Search over strain along [001] under uniaxial stress for a chosen lattice thermal conductivity at 300 K of SiC (zinc blende)

At which strain along [001] under uniaxial stress does the lattice thermal conductivity at 300 K of SiC (zinc blende) reach 495.0 W/(m K), within 0.6 W/(m K)? I answer this with PET-OMAD-S calculations in UPET. Only the following settings can be used for a run: -3, -2, -1 and 0 %.

The first run, at 0 %, gives 473.1 W/(m K). Because the first run, at the end of the range, gave a value that was too low, I could only move in one direction. I chose -2 % and obtained 493.2 W/(m K).

The change helped but not enough. Going on to -3 %, I get 494.8 W/(m K). The value is within the tolerance, which completes the search in three runs.